# Adjustment of the Fermi velocity of Ga2Pt (antifluorite) through the biaxial strain in the (110) plane

The question addressed here is which biaxial strain in the (110) plane yields a Fermi velocity of 9.84 ×10⁵ m/s for Ga2Pt (antifluorite), within 0.01 ×10⁵ m/s. It is answered by PBE calculations in CP2K. Runs can be carried out at -3, -2, -1 and 0 % and at no other settings.

A first run at 0 % gives 9.68 ×10⁵ m/s. With the first run placed at the extreme setting and its value too low, all remaining candidates lay on one side. Of these, -1 % was calculated next and yielded 9.80 ×10⁵ m/s. The previous step went in the right direction but not far enough. The next calculation is therefore performed further on, at -2 %, and gives 9.84 ×10⁵ m/s. Since the deviation from 9.84 ×10⁵ m/s is within the tolerance, this setting was accepted and the search was terminated after three runs.

The runs are summarized below in chronological order.

| strain (%) | mean Fermi velocity (×10⁵ m/s) |
|---|---|
| 0 | 9.68 |
| -1 | 9.80 |
| -2 | 9.84 |